Which of 13 crystals that contain selenium has a Grüneisen parameter of 0.79, within 0.05? You calculate the Grüneisen parameter for one candidate at a time with PBEsol in VASP 6.6.1.

We start from known values. The next table gives the Debye temperature of each candidate from earlier work.

| candidate | structure | elastic Debye temperature (K) |
|---|---|---|
| MgCdSe2 | R-3m | 301 |
| SiSe2 | Cc | 209 |
| Zn2SeO | P-4m2 | 302 |
| NiSe2 | Pa-3 | 337 |
| BeCdTeSe | Pmm2 | 239 |
| NaYSe2 | R-3m | 275 |
| In2CdSe4 | I-4 | 182 |
| HfSe | WC type | 340 |
| Mg2TeSe | I-42d | 208 |
| MgZnSe2 | P3m1 | 246 |
| ZnCdSe2 | R3m | 218 |
| GaAgSe2 | I-42d | 209 |
| Sr4TeSe3 | Pm-3m | 249 |

Among crystals that contain selenium, those with a higher Debye temperature mostly have a larger Grüneisen parameter in earlier results, and this guides our choice. For In2CdSe4, the first candidate, you obtain 0.58. The result lies below the target. You move to a higher Debye temperature and pick Mg2TeSe (208 K), which yields 0.35. Mg2TeSe goes against the rule of thumb and takes the value further from the target. Clearly the Debye temperature alone does not decide, and you carry on. To raise the value, you take Sr4TeSe3, with a higher Debye temperature (249 K), and obtain 1.52. A linear estimate from the last two results points to a Debye temperature near 223 K. The closest remaining candidate is ZnCdSe2 (218 K), which yields 0.68. That is too low, so the next candidate has a higher Debye temperature: BeCdTeSe, with 239 K. It gives 0.81. The value is close enough to 0.79, so this crystal is the answer.